### Biaxial strain in the (001) plane needed for a given minimum direct gap in RbClO4 (F-43m)

We search for the biaxial strain in the (001) plane that brings the minimum direct gap of RbClO4 (F-43m) to 5.157 eV. The tolerance is 0.005 eV. All runs use PBE in Quantum ESPRESSO 7.5. Calculations can be done for -1.2, 0, +1.2 and +2.4 % and for no other setting.

The first run, at 0 %, gives 5.200 eV. The value is above the target. The direction is not yet known, so a second run follows at +1.2 %. It gives 5.160 eV. This is within the tolerance of the target, 5.157 eV. The search ends here, after two runs.